### InCuO2 (R-3m): solving for the pressure that yields a given minimum direct gap

Goal of this workflow: a minimum direct gap of 0.78 eV (within 0.01 eV) for InCuO2 (R-3m), reached by adjusting the pressure. Each run is a PBE calculation in GPAW 26.7.0. The geometries going into these calculations come from a prior relaxation with PBEsol. Calculations are possible at 0, 3, 6 and 9 GPa, and at no other settings.

To begin, we calculate at 6 GPa. The result is 0.93 eV. This is too high. To find out which way the value moves, we make a second run at 0 GPa and get 0.78 eV. This is within the tolerance of the target, so the search stops here.